The question is which strain along [0001] under uniaxial stress gives NbN (WC type) a density of 8.058 g/cm³, within 0.005 g/cm³. It was answered by calculations with PBE in CP2K 2026.2. Calculations are available only at the following settings: -1, -0.5, 0, +0.5 and +1 %.

At 0 %, the starting point, the result is 8.111 g/cm³. The value so far is too high. Since stretching a crystal usually lowers its density, the next setting to try is +1 %, which gives 8.057 g/cm³. That is close enough to the target of 8.058 g/cm³, and the search ends. An interpolation between the runs puts the point where the value equals 8.058 g/cm³ at about +0.981 %.